### Screening crystals that contain hafnium for band gap

Which of 15 crystals that contain hafnium has a band gap of 2.98 eV, within 0.20 eV? The band gap is calculated with r2SCAN in the unnamed plane-wave code, one candidate at a time. Before these calculations, all structures had been relaxed with PBE. The candidates and their known mean atomic masses are:

```
candidate  structure  mean atomic mass (u)
Zr4HfC2N3         Cm                  60.9
HfTiO4          R-3m                  48.4
ZrHfO4          C2/m                  55.6
HfNiO3           R-3                  57.0
MgHfCu2S4      P-3m1                  57.3
Hf3Ge3N8          R3                  61.8
ZrHfO4            Pc                  55.6
ZrHf3N2         Imma                 109.1
ZrHf3N2         Immm                 109.1
SrCaHf2O6       Pmm2                  58.1
Hf3Ti2N5        C2/m                  70.1
HfTa4NbN6         Cm                  89.9
ZrHfMo2O8       P2/m                  49.1
Zr2HfSiO8       Amm2                  43.1
HfZn2SnO6         R3                  52.4
```

The choice among crystals that contain hafnium is guided by earlier results. Within crystals that contain hafnium, a higher mean atomic mass mostly comes with a smaller band gap.

Zr2HfSiO8 comes first and gives a band gap of 4.09 eV.

Since the value is above the target, ZrHfO4 (Pc) is chosen for its higher mean atomic mass of 55.6 u. Its result is 4.30 eV.

The result for ZrHfO4 (Pc) moved away from the target, against the rule of thumb. So the mean atomic mass is not all that counts, and the search goes on. With the value too high, the next candidate is Hf3Ti2N5, with a higher mean atomic mass (70.1 u). It yields 0.00 eV.

A linear estimate from the last two results gives a mean atomic mass of about 60.1 u. Of the remaining candidates, Zr4HfC2N3 (60.9 u) is closest. It yields 0.00 eV.

The target lies above this value, so HfNiO3, at a lower mean atomic mass of 57.0 u, is calculated next: 2.80 eV.

This crystal satisfies the target, and no further candidates are needed.